Which of 14 crystals of three elements has a longitudinal speed of sound of 4.9 km/s, to within 0.2 km/s? The longitudinal speed of sound is calculated for one candidate after another with PET-OMAD-S in UPET. Each candidate comes with a known mean atomic mass, listed here.

\begin{tabular}{lrr}
\hline
candidate & structure & mean atomic mass (u) \\
\hline
CdSnAs2 & I-42d & 95.24 \\
Si2Ge2C & Cm & 42.69 \\
LaRh2Si2 & I4/mmm & 80.18 \\
YCu2Pb & Heusler & 105.80 \\
AgW2O6 & Fm-3m & 63.50 \\
Rb3NaBr4 & Pm-3m & 74.88 \\
Al5SbAs4 & R3m & 55.64 \\
SrZrO3 & cubic perovskite & 45.37 \\
TlAgTe & Pnma & 146.62 \\
SiSn3S8 & R-3m & 53.39 \\
NaSrP & P-62m & 47.19 \\
MgCd3Te4 & Cm & 108.99 \\
Be4CdS5 & R3m & 30.88 \\
Mg4GePb & P4/mmm & 62.84 \\
\hline
\end{tabular}

For crystals of three elements, earlier results indicate that longitudinal speed of sound mostly falls where mean atomic mass is higher. The search uses this to pick candidates.

The first candidate is MgCd3Te4, with a longitudinal speed of sound of 3.2 km/s.

Since the result is too low, Rb3NaBr4 is chosen next for its lower mean atomic mass of 74.88 u, and it gives 2.8 km/s.

This moved away from the target. Clearly mean atomic mass is not the only factor, as Rb3NaBr4 shows, and the search continues. Since the result is too low, Be4CdS5 is chosen next for its lower mean atomic mass of 30.88 u, and it gives 6.7 km/s.

Joining the last two results by a straight line gives a mean atomic mass of about 51.19 u. SiSn3S8, with 53.39 u, is nearest among those left and yields 4.5 km/s.

From the last two results, a straight line points to a mean atomic mass of about 49.30 u. Closest to that is NaSrP, with 47.19 u, which gives 4.9 km/s.

Being within the tolerance, this crystal concludes the search.